The target is a band gap of 0.714 eV, with a tolerance of 0.080 eV. The candidates are 11 crystals that contain oxygen. The band gap comes from WC calculations in Quantum ESPRESSO 7.5, one crystal at a time. Before these calculations, each structure had been relaxed with PBEsol. The mean atomic mass of each candidate is already known and listed below.

| candidate | mean atomic mass (u) |
|---|---|
| La2ScTiO6 (P4/mmm) | 46.66 |
| HfNbO4 (Pc) | 55.90 |
| Sc2GaInSi4O14 (C2) | 27.76 |
| Sc2GaInO6 (P-3m1) | 37.04 |
| Zr2HfNbO8 (P-4m2) | 48.49 |
| CdSnO3 (R3c) | 55.82 |
| GeSnO4 (I-4m2) | 42.56 |
| WO3 (P2_1/c) | 57.96 |
| HfTi2Pb3O9 (P4/mmm) | 69.32 |
| Hf2TaGeO8 (Pmm2) | 61.55 |
| BaSrTi2O6 (P4mm) | 41.67 |

Earlier results for crystals that contain oxygen show that a higher mean atomic mass mostly goes with a smaller band gap. This guides the choice of candidates.

The first run is for Hf2TaGeO8. Its band gap is 0.000 eV. The value falls short. Moving to a lower mean atomic mass, the next candidate is CdSnO3 (55.82 u). It gives 0.676 eV. The crystal meets the target. No further candidates are needed.